A chosen electronic permittivity sought among crystals that contain indium

Which of 8 crystals that contain indium has an electronic permittivity of 9.35 within 0.20? Electronic permittivity is calculated one candidate at a time with PBEsol in the unnamed code.

Below are the band gaps of all candidates, as calculated earlier.

```json
[
  {"candidate": "Sc2AlInO6", "structure": "R3", "band gap (eV)": 3.793},
  {"candidate": "AlInP2", "structure": "Pmc2_1", "band gap (eV)": 1.409},
  {"candidate": "LiInS2", "structure": "I-42d", "band gap (eV)": 2.166},
  {"candidate": "NbIn2SbO8", "structure": "Cm", "band gap (eV)": 1.882},
  {"candidate": "In2C3N6", "structure": "R-3c", "band gap (eV)": 2.151},
  {"candidate": "Sc2Al2InN5", "structure": "C2/m", "band gap (eV)": 1.730},
  {"candidate": "InPSe2S2", "structure": "C2", "band gap (eV)": 1.620},
  {"candidate": "Al2GaInS6", "structure": "R3", "band gap (eV)": 1.626}
]
```

Among crystals that contain indium, those with a larger band gap have mostly had a lower electronic permittivity in earlier results, which guides the search. Candidate 1 is In2C3N6, with an electronic permittivity of 4.18. Since the result falls short, the next pick has a smaller band gap: AlInP2 at 1.409 eV, yielding 9.44. Match found after two runs: this crystal meets 9.35 within tolerance.